Finding the biaxial strain in the (10-10) plane that gives Ge (P6_3/mmc) a target volume per atom

At which biaxial strain in the (10-10) plane does the volume per atom of Ge (P6_3/mmc) reach 22.68 Å³, within 0.04 Å³? You answer this with PBEsol calculations in GPAW 26.7.0. For this task, you pick your runs from -2.4, -1.6, -0.8 and 0 % and from nothing else.

You start at 0 % and obtain 22.98 Å³. So far the result is too high. We know that stretching a crystal usually gives it more volume. This tells us which side to search, and the next run uses -0.8 %, which gives 22.70 Å³. This lies within the tolerance, so the search stops.